Which of 12 crystals of space group Pm has a longitudinal speed of sound of 6.9 km/s, within 0.1 km/s? To find out, we calculate the longitudinal speed of sound for one candidate after another with PET-OMat-S in UPET 0.3.1.

From previous calculations we already know the volume per atom of each candidate. These values are listed here.

| candidate | volume per atom (Å³) |
|---|---|
| HfTaW2Si4 | 15.28 |
| PdPt3Si4 | 15.26 |
| CoNi2PdB4 | 8.63 |
| In6SbAsP4 | 28.50 |
| W3MoSi7Ge | 13.86 |
| TaSbO5 | 14.13 |
| Ga2In2SbAs3 | 28.20 |
| Hf3Ti2WN6 | 10.78 |
| Ti2Al2Cu3Ag | 14.71 |
| Ti2PdIrSi4 | 14.66 |
| Ni4PdPt3Si8 | 13.76 |
| VNi3Si3Ge | 12.96 |

Since earlier results for crystals of space group Pm show that those with a larger volume per atom mostly have a lower longitudinal speed of sound, we let the volume per atom guide which candidate comes next.

A first calculation for PdPt3Si4 gives a longitudinal speed of sound of 4.5 km/s.

Because the result is too low, we choose CoNi2PdB4 next, whose volume per atom of 8.63 Å³ is smaller. Its value is 6.9 km/s.

This crystal therefore fulfils the search, which ends after two runs.